For SiO2 (Pna2_1), the strain along [001] under uniaxial stress is varied until the minimum optical phonon frequency is within 1 cm⁻¹ of 100 cm⁻¹. All runs use PBEsol in the unnamed code. Runs exist for -0.8, 0, +0.8 and +1.6 % only. Other settings are not covered.

At 0 %, the first calculation yields 95 cm⁻¹.

Since the result falls short of the target and one run cannot show the trend, -0.8 % is tried next. Result: 100 cm⁻¹. This is within the tolerance, and the search ends.